Locating a wanted effective electron mass among crystals of space group I-42m

Among 9 crystals of space group I-42m, the aim is to find a crystal with an effective electron mass of 0.236 mₑ, within 0.020 mₑ. The calculations use PBE in GPAW 26.7.0 and treat one candidate at a time. The calculations start from structures that had been relaxed beforehand with PBEsol. The table below collects the band gap of the candidates, as found in earlier calculations.

<table>
<tr><th>candidate</th><th>band gap (eV)</th></tr>
<tr><td>LiGa2AgS4</td><td>1.55</td></tr>
<tr><td>BaCaHf2O6</td><td>4.18</td></tr>
<tr><td>BaLi2GeSe4</td><td>1.25</td></tr>
<tr><td>CaCu2SiTe4</td><td>0.87</td></tr>
<tr><td>KAg2PS4</td><td>1.26</td></tr>
<tr><td>CaCu2SnSe4</td><td>0.35</td></tr>
<tr><td>LaLuAl2O6</td><td>3.90</td></tr>
<tr><td>LaAl2BiO6</td><td>2.58</td></tr>
<tr><td>Ba6SiGeO10</td><td>3.32</td></tr>
</table>

In earlier results for crystals of space group I-42m, a larger effective electron mass is mostly found together with a larger band gap. This helps in picking the next candidate.

For the first candidate, LaLuAl2O6, the calculated effective electron mass is 0.735 mₑ. This is too high, so a crystal with a smaller band gap is next: KAg2PS4, whose band gap is 1.26 eV. It gives 0.240 mₑ. This matches the target of 0.236 mₑ, so the search stops with this crystal.